The problem is to find the biaxial strain in the (0001) plane at which the density of LaYCl6 (P-6) reaches 3.69 g/cm³, within 0.01 g/cm³. Calculations with PBEsol in GPAW 26.7.0 are used to answer it. The search is restricted to the settings at which runs can be performed, namely 0, +1, +2 and +3 %.

The calculation at 0 %, our starting point, gives 3.77 g/cm³.

Because stretching a crystal usually lowers its density, a result that is too high tells us on which side of the current setting to look. The next run uses +2 % and yields 3.69 g/cm³.

This value is close enough to 3.69 g/cm³, and the search is complete after two runs.